We look for the biaxial strain in the (0001) plane at which GeTe (R3m) has an in-plane stress of -1.02 GPa. A deviation of up to 0.20 GPa is accepted. Each run is an rSCAN calculation with VASP. Only the settings -2, -1, +1 and +2 % are available for runs.

The search begins at +2 %, with a result of 1.74 GPa. So far the result is too high. From physics, more stretching needs more tensile stress. The next setting is chosen on the side this points to. -1 % gives -0.92 GPa. This meets the target. At -1 %, the value is -0.92 GPa, after two runs in total.